Among 11 crystals of four elements, one is sought whose band gap is 2.12 eV within 0.20 eV. Calculations with HSE06 in VASP are run on one candidate after another. The structures come from an earlier relaxation with r2SCAN. For guidance, here is the known mean atomic mass of each candidate.

```
candidate,mean atomic mass (u)
In2AgAsTe2 (I-4m2),111
Al2GaAs2P (I-4m2),51
Sc2AlGaN4 (Cm),30
KNaTeO3 (P3),40
Sr2ZrPbO6 (I4/m),57
LaAl2Cu3O6 (C2/m),40
B3SbAsP (Imm2),43
ScZnAlO4 (Imma),29
Sc2GeTe3Se (Imm2),89
CsAsH2O4 (P2_1/m),34
ZrHfTi2O8 (Pmmm),41
```

In earlier results for crystals of four elements, the band gap was mostly smaller where the mean atomic mass was higher. This helps decide which candidate to try.

First up is CsAsH2O4, with a band gap of 6.05 eV.

Since the result is too high, we turn to In2AgAsTe2, which has a higher mean atomic mass (111 u). It gives 0.49 eV.

By a linear estimate, the target needs a mean atomic mass of about 88 u. Among the remaining crystals, Sc2GeTe3Se is closest at 89 u. Its result is 0.78 eV.

The value falls short, so we pick Al2GaAs2P, with a lower mean atomic mass of 51 u. Its result is 2.08 eV.

That fits the target of 2.12 eV. The crystal is found after four runs.